Determination of the share of Pt replaced by Mn that gives AlPt (P2_13) a specified lattice parameter a

The task is to determine the share of Pt replaced by Mn at which the lattice parameter a of AlPt (P2_13) reaches 4.8471 Å, within 0.0010 Å. This is addressed by calculations with HSEsol in the unnamed plane-wave code. Only the following settings can be evaluated: 0, 3.12, 6.25 and 12.5 %.

At 6.25 %, the initial run gives 4.8569 Å. This is above the target. As a single run does not show in which direction to move, a second run is made at 0 %. It gives 4.8430 Å. A linear estimate from the last two runs places the target near 1.8 %. The run is therefore made at 3.12 %, the closest available setting, and gives 4.8504 Å. The search ends without a setting that satisfies the tolerance. Between the adjacent settings 0 % and 3.12 % the result crosses 4.8471 Å, but neither value is close enough. Of the two, 3.12 % comes closest with 4.8504 Å. Interpolating linearly, the target would be reached at about 1.7 %.

All runs discussed in the preceding text are summarized in the table below, in order of execution.

| share replaced (%) | a (Å) |
|---|---|
| 6.25 | 4.8569 |
| 0 | 4.8430 |
| 3.12 | 4.8504 |